For SnC (Pnnm), the goal is a density of states near the Fermi level of 0.11 states/eV per atom within 0.01 states/eV per atom, and PBEsol calculations in VASP 6.6.1 are used to find the share of Sn replaced by As that achieves it. Only the settings 0, 6.25, 12.5 and 25 % were available for the calculations, and any answer must be drawn from them.

The search opens with a run at 12.5 %, which gives 0.22 states/eV per atom. The result lies above the target, and with only one run the direction is unknown, so a second run follows at 25 %, giving 0.26 states/eV per atom. Since the last change took the result further from the target, we try 6.25 % on the other side and obtain 0.16 states/eV per atom. The previous step moved toward the target without reaching it, so we continue to 0 %, which yields 0.11 states/eV per atom. This meets the target of 0.11 states/eV per atom within the tolerance, and the search stops.

The table below lists every run described above, in the order in which it was made.

| share replaced (%) | DOS within 0.4 eV of the Fermi level (states/eV per atom) |
|---|---|
| 12.5 | 0.22 |
| 25 | 0.26 |
| 6.25 | 0.16 |
| 0 | 0.11 |